Search for the biaxial strain in the (001) plane that gives Sc2GeTe3Se (Imm2) the wanted density

Calculations with PBE (VASP) were used to establish which biaxial strain in the (001) plane brings the density of Sc2GeTe3Se (Imm2) to 5.356 g/cm³, with a tolerance of 0.010 g/cm³. Only the settings -3.6, -2.4, -1.2 and 0 % were accessible in the calculations.

Starting at 0 %, the calculation yields 5.267 g/cm³.
The value obtained so far is too low. Since stretching a crystal usually lowers its density, the next run uses -2.4 %, which gives 5.441 g/cm³.
Joining the last two runs by a straight line gives an estimate of about -1.2 %, and the closest setting that can be used, -1.2 %, gives 5.356 g/cm³.
That is close enough to 5.356 g/cm³, and the search concludes after three runs.